Among 11 crystals of space group R-3m that contain sulfur, we seek one whose volume per atom is 26.1 Å³, within 0.3 Å³. Calculations with SevenNet-l3i5 in SevenNet 0.13.0 check the candidates one at a time. One property is known from the start: the mean atomic mass. The table lists it for every candidate.

| candidate | mean atomic mass (u) |
|---|---|
| ScIn3Fe2S8 | 54.11 |
| In2Ni3S2 | 67.12 |
| Sn2SeS | 87.11 |
| NaSnS2 | 51.45 |
| Ge2SeS | 64.07 |
| CdSnS2 | 73.81 |
| AgBiS2 | 95.24 |
| CdPbS2 | 95.93 |
| TlBiS2 | 119.37 |
| Pb2SeS | 131.36 |
| PbSnS2 | 97.51 |

Earlier results give a useful hint, at least for crystals of space group R-3m that contain sulfur. The mean atomic masses and volumes per atom mostly move together. So a candidate with a higher mean atomic mass likely has a larger volume per atom. First up is Pb2SeS, with a volume per atom of 28.6 Å³. The result is above the target. We turn to a crystal with a lower mean atomic mass: TlBiS2, at 119.37 u. Its result is 27.8 Å³. A straight line through the last two results puts the target at a mean atomic mass of about 93.89 u. Of the crystals left, AgBiS2 comes closest, at 95.24 u. It gives 22.7 Å³. The result is below the target. We turn to a crystal with a higher mean atomic mass: PbSnS2, at 97.51 u. Its result is 26.0 Å³. So the search has found its crystal. It took four runs.